Using UPET 0.3.1 with PET-OMAD-S, runs at several settings were made to find the share of Zn replaced by Hg at which the density of ZnSe (zinc blende) is 7.5 g/cm³, within 0.1 g/cm³. Only the settings 0, 25, 50, 75 and 100 % were available for the runs.

I started with a run at 0 %, which gives 5.4 g/cm³. A value below the target was obtained in the first run, which used a setting at one end of the range. The search is therefore continued on the one remaining side, with 50 %. The result is 6.9 g/cm³. From a linear estimate based on the last two runs, the target should be reached at about 70 %. Running at the nearest available setting, 75 %, gives 7.5 g/cm³. This meets the target of 7.5 g/cm³ within the tolerance, which brought the search to an end.